### Screening the formation energy of crystals that contain magnesium

Among 14 crystals that contain magnesium, we seek one whose formation energy is -1.55 eV/atom within 0.05 eV/atom, calculating candidates one by one with rVV10 in the unnamed code. Earlier calculations provide the mean nearest-neighbour distance of all candidates, as summarized below.

| candidate | structure | mean nearest-neighbour distance (Å) |
|---|---|---|
| MgPSe3 | R-3 | 2.3458 |
| MgSnS2 | P4/nmm | 2.6180 |
| MgCd3Sn2Se6 | P4mm | 2.7942 |
| MgZn2 | cubic Laves | 2.7668 |
| MgTiSnTe4 | R3m | 2.8765 |
| MgSc2Se4 | R-3m | 2.5683 |
| MgSn3O4 | Amm2 | 2.1293 |
| La2MgMnO6 | R-3 | 2.0393 |
| Mg2FeBr5Cl | P3m1 | 2.6446 |
| MgZn2Ge3O6 | P3m1 | 2.0332 |
| MgSnS2 | P4/mmm | 2.8096 |
| MgGe3O4 | Amm2 | 2.0072 |
| MgSiGe2O5 | P3m1 | 1.9365 |
| MgZnSn2O4 | P4/nmm | 2.0881 |

Earlier results for crystals that contain magnesium show that those with a larger mean nearest-neighbour distance mostly have a higher formation energy, and this guides the choice of candidates.

For Mg2FeBr5Cl, the first candidate, the result is -1.46 eV/atom. With the result above the target, the search moves to a smaller mean nearest-neighbour distance and takes MgSnS2 (P4/nmm) (2.6180 Å), which gives -0.84 eV/atom. Contrary to the rule of thumb, MgSnS2 (P4/nmm) takes the value further from the target, which shows that the mean nearest-neighbour distance alone does not decide it. The search goes on. A value that is too high calls for a smaller mean nearest-neighbour distance, so MgPSe3, whose mean nearest-neighbour distance is 2.3458 Å, is calculated next, giving -0.58 eV/atom. Against the rule of thumb, the value for MgPSe3 is further from the target than before. The mean nearest-neighbour distance is therefore not all that counts, and further candidates follow. With the result above the target, the search moves to a smaller mean nearest-neighbour distance and takes MgSiGe2O5 (1.9365 Å), which gives -1.65 eV/atom. The last two results, taken along a straight line, suggest a mean nearest-neighbour distance of roughly 1.9748 Å. Among the candidates left, MgGe3O4 with 2.0072 Å is the closest match and gives -1.54 eV/atom. This is the crystal sought, and the search ends.